The goal is to find, among 16 crystals that contain arsenic, one with a band gap of 0.96 eV to within 0.06 eV. We compute the band gap candidate by candidate, using r2SCAN+D3(BJ) in VASP 6.6.1. One thing to keep in mind is that the structures were relaxed beforehand with a different method, PBEsol.

Each candidate comes with a known mean atomic mass:

```
candidate      structure  mean atomic mass (u)
Al2AsP              P3m1                  40.0
Ga2In4Sb3As3          Cm                  99.1
Al3Ga3Sb2As4        P3m1                  69.4
Na3SbAs2Br2         Fmm2                  62.5
CsCd4As3            R-3m                 100.9
Al4In6SbAs8P          P1                  77.4
AlGaIn2Sb3As        Amm2                  95.8
Ga2BiAs            P-4m2                 105.8
Al3GaIn4As4P4         P1                  64.6
GaInAsN              R3m                  68.4
AlInSbAs            P3m1                  84.6
CsRbCd8As6          P2/m                  97.9
AlGaIn2As2P2          C2                  67.3
GaAs            wurtzite                  72.3
Al3Sb2As           I-4m2                  66.6
Al3In2As4P          Imm2                  64.1
```

So for crystals that contain arsenic, earlier results say the mean atomic mass and the band gap mostly move in opposite directions. A higher mean atomic mass tends to mean a smaller band gap, and we pick on that basis.

1. Starting with CsRbCd8As6, we get a band gap of 0.00 eV.
2. Below the target. Next is GaAs, whose mean atomic mass is lower at 72.3 u, giving 0.96 eV.

Here we have it: this crystal is the one we wanted.